**Targeting a given density within crystals with the spinel structure that contain sulfur**

Among 12 crystals with the spinel structure that contain sulfur, a crystal with a density of 4.869 g/cm³, within 0.070 g/cm³, was sought. The density was calculated for one candidate at a time with PET-OMat-S in UPET.

For all candidates, the mean atomic mass is already known and is given in the following table.

| candidate | mean atomic mass (u) |
|---|---|
| Cr2NiS4 | 41.56 |
| CaCr2S4 | 38.90 |
| MgCo2S4 | 38.63 |
| Y2MgS4 | 47.19 |
| MgSc2S4 | 34.64 |
| Ga2CdS4 | 54.30 |
| V2CuS4 | 41.95 |
| ZnFe2S4 | 43.62 |
| In2CdS4 | 67.18 |
| CuIr2S4 | 82.32 |
| ZnIn2S4 | 60.47 |
| MnCr2S4 | 41.02 |

Within crystals with the spinel structure that contain sulfur, earlier results link a higher mean atomic mass to a higher density in most cases. The candidates were chosen on this basis.

First, MgSc2S4 was calculated. The result is 2.627 g/cm³.

The value lies below the target. ZnIn2S4, whose mean atomic mass is higher at 60.47 u, was calculated next and gives 4.538 g/cm³.

A straight line through the last two points reaches the target at a mean atomic mass of about 64.94 u. Among the candidates not yet calculated, In2CdS4 (67.18 u) is closest and yields 4.667 g/cm³.

The linear estimate from the last two results is a mean atomic mass of about 77.69 u. The closest remaining candidate is CuIr2S4, with 82.32 u, and it yields 7.837 g/cm³.

The search ended without a match. From the results obtained and the selection rule, the target crystal is expected to have a mean atomic mass between 67.18 u and 82.32 u, but none of the untried candidates falls in this interval. The closest value was obtained for In2CdS4, at 4.667 g/cm³.